Here, 11 crystals of four elements are candidates. One of them should have a band gap of 4.096 eV, within 0.100 eV. The candidates are calculated one by one with PBE0@PBE, using GPAW. Relaxation of the structures was done beforehand, with PBE+D3(BJ). Known values of mean atomic mass are given for all candidates in the following table.

```
candidate            mean atomic mass (u)
LiInP2O6 (C2)                       27.97
AlGa2B3P6 (Amm2)                    32.06
NaSbBr2Cl2 (Pm)                     62.58
Al4Te2SeS (P3m1)                    59.27
Sb2TeSI2 (Pmn2_1)                  109.50
Zr2Hf2SnS10 (P-3m1)                 65.25
Bi2Sb2Te5S (Pm)                    133.15
CaMgPBr (R3m)                       43.82
W2Mo2SeS7 (Pm)                      71.91
Y2Bi2Te3Se3 (Cm)                   121.55
Bi2Sb2Te3Se3 (Pm)                  128.12
```

For crystals of four elements, earlier results indicate that a higher mean atomic mass mostly goes with a smaller band gap. The candidates are chosen with this in mind.

The first choice is Sb2TeSI2, with a result of 2.075 eV. Too low a value is found. Next comes AlGa2B3P6, whose mean atomic mass is lower, at 32.06 u. The result is 1.958 eV. For AlGa2B3P6, the value moved the wrong way. The mean atomic mass is therefore not the only factor. The search goes on. To bring the value up, a crystal with a lower mean atomic mass is chosen: LiInP2O6, at 27.97 u. It gives 4.136 eV. This crystal meets the requirement. The search is finished after three runs.